The question is which biaxial strain in the (110) plane brings the density of LaTe (rock salt) to 6.84 g/cm³, within 0.01 g/cm³. Calculations with PBEsol in VASP answer it. Runs are possible only at -1.5, -0.75, 0, +0.75 and +1.5 %.

Run one is at 0 %. It gives 6.78 g/cm³.

The value so far is too low. It is known that stretching a crystal usually lowers its density. This points to -0.75 %. The run there gave 6.84 g/cm³.

This is close enough to 6.84 g/cm³. The search is complete.